In this exercise we look for the biaxial strain in the (001) plane at which Ge3SnPb2 (I-4m2) has a volume per atom of 31.374 Å³, within 0.030 Å³. The calculations are done with PET-MAD-S 1.6 in UPET 0.3.1. The setting cannot be varied freely here, because results can be obtained at -0.75, 0, +0.75 and +1.5 % and at no other values.

Starting at 0 %, we find 31.173 Å³.

At this stage the value is too low. It is known that stretching a crystal usually gives it more volume, and so the setting +1.5 % should bring the value closer to the target. The run gives 31.550 Å³.

A linear estimate from the last two points puts the target at roughly +0.80 %, so the next run is at +0.75 %, the nearest setting we can use. It yields 31.360 Å³.

Since this is close enough to the target of 31.374 Å³, no further runs are needed.